**Matching a target bulk modulus among crystals that contain aluminium**

This search looked for a crystal among 10 crystals that contain aluminium whose bulk modulus came to 148 GPa within 4 GPa, calculating each candidate in turn with MACE-MPA-0 in MACE. Earlier calculations had already given the formation energy of every candidate. These values were as follows.

| candidate | formation energy (eV/atom) |
|---|---|
| LaYAl2O6 (Imm2) | -3.444 |
| AlIn2SbP2 (Imm2) | -0.235 |
| AlNiCuRh (Pmm2) | -0.273 |
| Al3GaIn4P8 (P3m1) | -0.378 |
| CaZnAl8Co2 (Cmmm) | -0.336 |
| Al5InAs5P (Cm) | -0.446 |
| BaSrAl8 (Cmmm) | -0.234 |
| Sc2AlGa3P5N (P31m) | -0.524 |
| AlGa2SbAs2N2 (P3m1) | -0.126 |
| ZrAlNi2 (P6_3/mmc) | -0.638 |

Among crystals that contain aluminium, a higher formation energy had mostly gone with a lower bulk modulus in earlier results, and the candidates were chosen accordingly.

The first candidate, Al3GaIn4P8, gave a bulk modulus of 78 GPa. This was too low, so a crystal with a lower formation energy came next: ZrAlNi2, with -0.638 eV/atom. It gave 151 GPa. This was the crystal that had been looked for, and the search ended.